Among 12 films that contain scandium, we look for a band gap of 2.0 eV, within 0.1 eV, by computing one candidate at a time with PBEsol in VASP. Earlier calculations provide the mean nearest-neighbour distance of each candidate, listed in the following table.

```
candidate          crystal structure                     film  mean nearest-neighbour distance (Å)
ScS(110)                   rock salt                    5.5 Å                                2.505
ScAl2Ga3N6(10-10)               P31m                    9.7 Å                                1.879
Sc2O3(10-11)                    R-3c                    8.8 Å                                1.990
LaScAg2(110)                       –  10 Å, La at the surface                                2.911
YSc4N5(100)                     I4/m                    3.6 Å                                2.093
YScO3(11-20)                     R3c                   11.1 Å                                2.080
ScTaO4(100)                    I-4m2                    3.9 Å                                1.933
ScGa3O6(0001)                      –   9 Å, Sc at the surface                                1.918
LiSc2Pt(110)                 Heusler                    4.6 Å                                2.676
Sc3AlInN5(110)                  I4mm                    8.9 Å                                2.113
YSc2AlInN5(010)                 Imm2                    9.2 Å                                2.177
Sc5InN6(100)                    C2/m                    9.6 Å                                2.111
```

The choice of candidates follows a trend seen in earlier results for films that contain scandium. In these, a larger mean nearest-neighbour distance usually comes with a smaller band gap.

1. LaScAg2(110) comes first, with a calculated band gap of 0.0 eV.
2. The result lies below the target, which points to ScS(110) with its smaller mean nearest-neighbour distance of 2.505 Å. It yields 0.0 eV.
3. This is too low, so we turn to a crystal with a smaller mean nearest-neighbour distance: YScO3(11-20), with a mean nearest-neighbour distance of 2.080 Å, gives 3.7 eV.
4. From a straight line through the two most recent results, the target corresponds to a mean nearest-neighbour distance of about 2.275 Å. The closest remaining crystal is YSc2AlInN5(010) (2.177 Å), with a result of 0.8 eV.
5. A straight line through the last two results puts the target at a mean nearest-neighbour distance of about 2.137 Å. Of the remaining candidates, Sc3AlInN5(110) comes closest (2.113 Å) and gives 0.8 eV.
6. A smaller mean nearest-neighbour distance should raise the result, so we calculate YSc4N5(100), with 2.093 Å, and find 1.0 eV.

The results to date and the search rule narrow the mean nearest-neighbour distance of the wanted crystal to the range from 2.080 Å to 2.093 Å. No candidate that we have not yet tried falls within it, so the search stops after six runs. The closest value comes from YSc4N5(100), at 1.0 eV.